Using PBEsol in VASP, we searched for the biaxial strain in its plane at which the band gap of MoSeS (single layer) came to 1.462 eV, within 0.050 eV. Runs were possible only at the settings 0, +1.2, +2.4 and +4.8 %, so the calculations were limited to these values.

I started at +4.8 %, which gave 0.839 eV. The value from the first run was too low, and that run had been made at one end of the range of settings. This left only settings on one side, and of these +1.2 % was run next, giving 1.559 eV.

Since the target fell between the values at +1.2 % and +4.8 %, I chose +2.4 %, which lies between them. This gave 1.320 eV. The search ended without a suitable setting. The target of 1.462 eV lay between the results for +1.2 % and +2.4 %, which are neighbouring settings, but neither result was within the tolerance. The closer one was +1.2 %, with 1.559 eV, and a straight line between the two results reached the target at about +1.7 %.